Goal: a maximum zone-centre phonon frequency without LO shift of 221.1 cm⁻¹ (tolerance 2.0 cm⁻¹) for Cd2TeSe (P3m1), by adjusting the pressure. Method: bond-order in LAMMPS 22 Jul 2025. The available settings are limited to 0, 2, 4 and 8 GPa, and I have no runs at any other value.

At 0 GPa, the first result was 214.7 cm⁻¹. I started at the end of the available range and got a value that was too low. That leaves only the settings on one side, and I continued with 4 GPa, which gave 240.5 cm⁻¹. The target lies between the results at 0 GPa and 4 GPa, so I ran 2 GPa next. It gave 225.0 cm⁻¹. This search stops without a setting that meets the tolerance. The target of 221.1 cm⁻¹ falls between the results of the adjacent settings 0 GPa and 2 GPa, and neither is close enough. The best available is 2 GPa, which gave 225.0 cm⁻¹. A linear estimate between them places the target at about 1.2 GPa.